The task is to find which of 10 point defects in crystals that contain zinc has a maximum gap near the Fermi level of 0.49 eV, within 0.07 eV. The maximum gap near the Fermi level is calculated one candidate at a time with r2SCAN+rVV10 in the unnamed code. Earlier calculations give the distance to the site's neighbours for every candidate, listed here:

| candidate | crystal structure | defect | mean distance to neighbours (Å) |
|---|---|---|---|
| Mg2ZnSe2S | Cmc2_1 | Hg-doped, cell of 48 atoms | 2.59 |
| ZnHgS2 | P3m1 | Cl-doped, cell of 36 atoms | 2.77 |
| ZnS | wurtzite | Bi-doped, cell of 36 atoms | 2.75 |
| ZnAl2O4 | spinel | Ni-doped, cell of 56 atoms | 1.96 |
| ZnSe | zinc blende | Hg-doped, cell of 54 atoms | 2.61 |
| Cu2ZnSnS4 | I-4 | Ru-doped, cell of 32 atoms | 2.26 |
| ZnSnO3 | R-3 | Ta-doped, cell of 40 atoms | 2.01 |
| ZnAg2I4 | Pmn2_1 | Fe-doped, cell of 28 atoms | 2.63 |
| ZnH2O2 | – | Ni-doped, sheet, cell of 45 atoms | 2.06 |
| ZnTe | wurtzite | Cr-doped, cell of 36 atoms | 2.69 |

Among point defects in crystals that contain zinc, a larger distance to the site's neighbours has mostly gone with a smaller maximum gap near the Fermi level in earlier results. I used that to guide the choice.

Starting with Fe-doped ZnAg2I4, the calculated maximum gap near the Fermi level is 0.90 eV. This is more than the target, which points toward a larger distance to the site's neighbours. Cl-doped ZnHgS2, with 2.77 Å, gives 0.51 eV. This crystal is the answer, since its result is within the tolerance of the target.